## Finding a crystal with a target Fermi velocity among crystals that contain tellurium

This search goes through 12 crystals that contain tellurium to find one whose Fermi velocity is 3.086 ×10⁵ m/s, within 0.200 ×10⁵ m/s. Candidates are run one at a time with r2SCAN in VASP 6.6.1. The relaxation of the structures was carried out with PBE, before the calculations reported here. To guide the choice, here is the mean atomic mass of every candidate, known before the search.

```
candidate          mean atomic mass (u)
ZnGeTe2 (R-3m)                    98.30
InTe2 (P-3m1)                    123.34
NiTe2 (CdI2 type)                104.63
Cd2TeSe (R-3m)                   107.85
GaInTe2 (R-3m)                   109.94
In2TeN (R-3m)                     92.81
Hg2TeSe (P4/mmm)                 151.94
GaAuTe2 (R-3m)                   130.47
Fe2TeSe (P-6m2)                   79.57
Cd2TeSe (P4/mmm)                 107.85
InAgTeO (P3m1)                    91.57
CdSnTeSe (P4/mmm)                109.42
```

For crystals that contain tellurium, earlier results suggest that the Fermi velocity is mostly higher when the mean atomic mass is higher. The choice of candidates follows this trend.

For the first candidate, CdSnTeSe, the calculation gives 7.118 ×10⁵ m/s. That is too high, so the next candidate has a lower mean atomic mass: Fe2TeSe, with 79.57 u. It gives 3.157 ×10⁵ m/s. This crystal therefore meets the target of 3.086 ×10⁵ m/s, and the search is complete after two runs.